## Data for crystals that contain germanium: locating a given volume per atom

Among 11 crystals that contain germanium, one with a volume per atom of 12.64 Å³ is wanted, to within 0.60 Å³. The volume per atom is obtained for each candidate in turn with PBEsol, using VASP.

Each candidate is listed below together with its mean atomic mass, which is already known.

```
candidate     structure  mean atomic mass (u)
Ge3SnTe2S2       P4/mmm                 81.99
Ni4SiGe3             Cm                 60.09
Al4GeO8            C2/m                 23.73
Ni2Ir4Ge3          Amm2                122.68
SrAl2Ge2          P-3m1                 57.37
CuAgPdGe          F-43m                 87.62
CsRbGeI6          F-43m                116.93
Li4Zn2SiGeO8         Pm                 24.20
GeSn5N8           F-43m                 55.59
In2GeO2            C2/c                 66.85
Si3Ge3Sn2           R3m                 67.45
```

For crystals that contain germanium, previous results indicate that the mean atomic mass and the volume per atom tend to rise together, a higher mean atomic mass mostly accompanying a larger volume per atom. The next candidate is chosen with this in mind.

First, Al4GeO8 is calculated, giving a volume per atom of 9.97 Å³.

The value is too low. A crystal with a higher mean atomic mass is taken next, Li4Zn2SiGeO8 (24.20 u), and gives 10.44 Å³.

The result is below the target, which points to a crystal with a higher mean atomic mass. GeSn5N8, whose mean atomic mass is 55.59 u, gives 12.66 Å³.

This is the crystal sought, as its value is close enough to 12.64 Å³.